It is to be determined at which biaxial strain in its plane the electron affinity of Bi2S3 (single layer) is 5.20 eV, with a tolerance of 0.03 eV. PBEsol calculations in VASP are used for this. Calculations can be carried out only at the following settings: -2, -1, 0, +1 and +2 %.

A first run was made at 0 %, giving 5.36 eV. The result is too high. Since one run does not show which way to go, a second run was made at +2 %, giving 5.61 eV. A straight line through the last two runs reaches the target at about −1.3 %. The nearest available setting, −1 %, was run next and gave 5.21 eV. The target is met at −1 %, with 5.21 eV. In total, three runs were made.

All runs described above are listed below in the order in which they were carried out.

```
strain (%)  electron affinity (eV)
0                             5.36
2                             5.61
−1                            5.21
```